# Screening crystals that contain bismuth for a target formation energy

Among 10 crystals that contain bismuth, one with a formation energy of -0.97 eV/atom ± 0.07 eV/atom is sought. Each candidate is calculated in turn, using PBE in GPAW.

The table lists the mean atomic mass of each candidate, known beforehand.

```
candidate    structure  mean atomic mass (u)
Au3Bi2PS6        P-3m1                   103
Ga3Au3Bi2         Pmm2                   152
Y4GaPd4Bi         P4/m                   106
GaAuBi2         P4/mmm                   171
Li6BiAs         P4/mmm                    41
Zr4BiSb3O14       R-3m                    53
Rb2CuBiCl6      P4/mmm                    66
NiRuBi2          P-3m1                   144
Cu3Ag3Bi2         Pmm2                   117
Cs3BiSbCl9        P3m1                    75
```

Guide for the choice: in earlier results on crystals that contain bismuth, those with a higher mean atomic mass mostly had a higher formation energy.

The first candidate is Au3Bi2PS6, with a formation energy of 0.06 eV/atom. A candidate with a lower mean atomic mass should bring the value down. The next one is Zr4BiSb3O14, whose mean atomic mass is 53 u, and it gives -2.28 eV/atom. By a linear estimate from the last two results, the target lies at about 81 u in mean atomic mass. Next is Cs3BiSbCl9 (75 u): -1.52 eV/atom. The search ended without a match. The results so far and the search rule place the wanted mean atomic mass between 75 u and 103 u. No untried candidate falls in that range. The closest result was for Cs3BiSbCl9, at -1.52 eV/atom.